Determination of the pressure that yields a prescribed mean nearest-neighbour distance in PbSb2O6 (P-31m)

The pressure at which the mean nearest-neighbour distance of PbSb2O6 (P-31m) reaches 2.077 Å, within 0.002 Å, is sought here by calculations with PET-OMat-S in UPET. The settings considered here are restricted to 0, 3, 6 and 12 GPa.

Starting at 0 GPa, the calculation gives 2.089 Å. It is known that pressure usually brings the atoms closer together. With the current value too high, the calculation was therefore repeated at 3 GPa, which yielded 2.077 Å. With this value, the target of 2.077 Å is met within the tolerance, so the search was ended after two runs.